### Tuning the formation energy of MgBi2O6 (P4_2/mnm) by share of Bi replaced by Sb

The formation energy of MgBi2O6 (P4_2/mnm) should come to -1.7272 eV/atom, within 0.0300 eV/atom. I search over the share of Bi replaced by Sb, with r2SCAN+D3(BJ) in the unnamed plane-wave code. I have no settings other than 0, 25, 50, 75 and 100 % to work with.

The first run, at 75 %, gives -1.8577 eV/atom. The result is too low. With only one point I do not know which way to move, so I run 25 %: -1.5720 eV/atom.

From a straight line through the last two runs: about 52 %. Next run at 50 %, the closest I can use. Result: -1.7156 eV/atom. This result is within the tolerance, so no further runs are needed.